Target: a minimum direct gap of 2.52 eV ± 0.20 eV, sought among 13 crystals of three elements. Each candidate is a separate MS2 calculation in VASP 6.6.1.

Known values of mean atomic mass for all candidates:

| candidate | mean atomic mass (u) |
|---|---|
| KMgBi (P4/nmm) | 91 |
| Zr2SN2 (P-3m1) | 49 |
| TiSnO3 (Amm2) | 43 |
| Cs2PtC2 (P-3m1) | 97 |
| Si2GeO6 (C2) | 25 |
| LaYO3 (P3m1) | 55 |
| ZnBeS2 (R3m) | 35 |
| NaNbO3 (cubic perovskite) | 33 |
| ScIn3N4 (Pm-3m) | 56 |
| Zn2SeS (P6_3mc) | 60 |
| HfSnO4 (Cmmm) | 60 |
| WSnO5 (Cc) | 55 |
| CdZnS2 (P-4m2) | 60 |

Earlier results for crystals of three elements show that those with a higher mean atomic mass mostly have a smaller minimum direct gap, and this guided the choice of candidates.

Cs2PtC2 is calculated first and gives 1.31 eV. Too low. Moving to a lower mean atomic mass, the search takes KMgBi, at 91 u, which returns 0.54 eV. Contrary to the rule of thumb, KMgBi ended up further from the target. Evidently mean atomic mass is not all that counts. The search goes on. With the result too low, the next choice is Zn2SeS, which has a lower mean atomic mass (60 u). The calculation gives 1.88 eV. On a linear estimate the target corresponds to a mean atomic mass of about 45 u. Among those left, TiSnO3 lies closest with 43 u. Its result is 1.80 eV. The result for TiSnO3 moved away from the target, against the rule of thumb, so mean atomic mass does not decide the matter on its own. The search continues. As the result falls short of the target, the next candidate has a lower mean atomic mass. NaNbO3 (33 u) yields 2.48 eV. That matches 2.52 eV closely enough, so the search stops after five runs.